**Maximum atomic spin moment of AlFe2Mo (I4/mmm) as a function of biaxial strain in the (001) plane**

We look for the biaxial strain in the (001) plane that brings the maximum atomic spin moment of AlFe2Mo (I4/mmm) to 1.076 μB (tolerance 0.008 μB), calculating with PBEsol in GPAW. The calculations can be run at 0, +0.75, +1.5 and +2.25 % and at no other settings.

A first run at +2.25 % yields 1.181 μB. +1.5 % is tried next and gives 1.125 μB. It was the only direction left, because the first run used an extreme setting and its value was too high.

From a linear estimate the target lies at about +0.84 %. Running at the nearest setting, +0.75 %, yields 1.073 μB. The run at +0.75 % gives 1.073 μB, which meets the target of 1.076 μB. In total this needed three runs.